# Mean nearest-neighbour distance of Si3N4 (I-43d) as a function of biaxial strain in the (001) plane

This memo describes a search for the biaxial strain in the (001) plane at which Si3N4 (I-43d) has a mean nearest-neighbour distance of 1.740 Å, with a tolerance of 0.001 Å. The calculations use PET-OMAD-S+D3(BJ) in UPET. Only the following settings can be evaluated: 0, +1, +2 and +3 %.

At +2 %, the initial run gives 1.748 Å. With the result too high, the next setting is chosen on the side indicated by physics: stretching a crystal usually moves its atoms apart. The run at 0 % returns 1.740 Å. This is within the tolerance of the target, and the search ends.